# Finding the biaxial strain in the (100) plane that gives Co4Ni (Immm) the wanted strain normal to the plane

Goal: the biaxial strain in the (100) plane that brings the strain normal to the plane of Co4Ni (Immm) to -1.2 %, within 0.1 %. Each run is a calculation with PBEsol in VASP. The calculations can be set up at -2, -1, +1 and +2 %, and at no other settings.

I start at -2 %, which gives 1.5 %. So far the result is too high. It is known that a crystal that is stretched in a plane usually gets thinner across it. That points to -1 % as the next setting, and it gives 0.7 %. Linearly, the last two runs point to about +1.4 %. The run at +1 %, as close as the settings allow, gives -0.6 %. From the last two runs, a linear estimate gives +1.9 %. The closest setting available is +2 %, and it gives -1.2 %. The result is within the tolerance, so no further runs are needed. The search took four runs in total.